# Share of Hf replaced by Zr as a control parameter for the mean nearest-neighbour distance of Hf3AlN (Cmcm)

Calculations with MS-PBEl in VASP 6.6.1 are used to locate the share of Hf replaced by Zr at which Hf3AlN (Cmcm) has a mean nearest-neighbour distance of 2.384 Å, within 0.002 Å. Calculations are available only at 0, 33.3, 66.7, 83.3 and 100 %.

The initial run is made at 0 % and gives 2.360 Å.

A value that is too low at the extreme setting of the range leaves only one direction open. The search continued with 33.3 % and obtained 2.365 Å.

The result approached the target but did not reach it. A further step to 66.7 % gives 2.385 Å.

The value falls within the tolerance, which ends the search after three runs.